# Step by step: choosing the pressure for a wanted mean nearest-neighbour distance in LiCl (rock salt)

The task was to find the pressure that brought the mean nearest-neighbour distance of LiCl (rock salt) to 2.413 Å, within 0.004 Å. Each run was a revPBE+D3(BJ) calculation done in CP2K. We could only run calculations at 0, 1.5, 3, 4.5 and 6 GPa, so we limited the search to these settings.

We started at 0 GPa and got 2.499 Å. At this point the value was too high. We knew that pressure usually brings the atoms closer together, so we chose 1.5 GPa as the next setting, on the side that this pointed to. It gave 2.469 Å. A linear estimate from the last two runs put the target near 4.3 GPa. We used 4.5 GPa, the closest setting we could take, and obtained 2.421 Å. That step was in the right direction but too short, so we continued to 6 GPa. It gave 2.402 Å. We had run out of settings to try. The two neighbouring settings 4.5 GPa and 6 GPa bracketed the target of 2.413 Å, yet both missed the tolerance. Of the two, 4.5 GPa came closer, giving 2.421 Å. A linear estimate between them put the target at roughly 5.1 GPa.